### Biaxial strain in the (0001) plane and the mean nearest-neighbour distance of ScGa2InO6 (R3)

The aim is to find the biaxial strain in the (0001) plane at which the mean nearest-neighbour distance of ScGa2InO6 (R3) reaches 1.9963 Å, within 0.0020 Å. This is determined by calculations with PBE in VASP. The setting can take only the values -1.5, -0.75, 0, +0.75 and +1.5 %, and no others are available for calculation.

At 0 %, the first run yields 2.0008 Å. At this stage the result was too high. It is known that stretching a crystal usually moves its atoms apart. Accordingly, the search moved to -0.75 %, where the calculated value was 1.9932 Å. The target value, 1.9963 Å, falls between the results for -0.75 % and 0 %, which are neighbouring settings. Neither result lies within the tolerance, and the search therefore found no suitable setting. The setting -0.75 % comes closest, with 1.9932 Å, and a linear estimate places the target near -0.44 %.